Among 11 crystals of space group Cm, one with a density within 0.2 g/cm³ of 4.7 g/cm³ is sought. Calculations with r2SCAN in VASP are run for one candidate at a time.

Already available for all candidates is the mean atomic mass, given in this table.

```
candidate	mean atomic mass (u)
ZnPb3Se2S2	113.63
Si2GePb5	145.60
MgZnGe2O4	37.37
GaIn3Te3Se	109.49
Hg4TeSeS2	134.13
Sc5InN6	35.30
Zn3Cd2SeS4	62.82
Cu2HgGeSeS3	71.93
In5Ag4AuSn2	120.00
GaAl3N4	25.84
In4Cu5Sn	89.57
```

For crystals of space group Cm, earlier results suggest that the density is mostly higher where the mean atomic mass is higher. Candidates are chosen with this in mind.

1. Starting with GaIn3Te3Se, the calculation gives 6.5 g/cm³.
2. Since the value is above the target, a candidate with a lower mean atomic mass is chosen: Zn3Cd2SeS4, at 62.82 u. Its result is 4.7 g/cm³.

This is the crystal that was looked for, so the search ends here.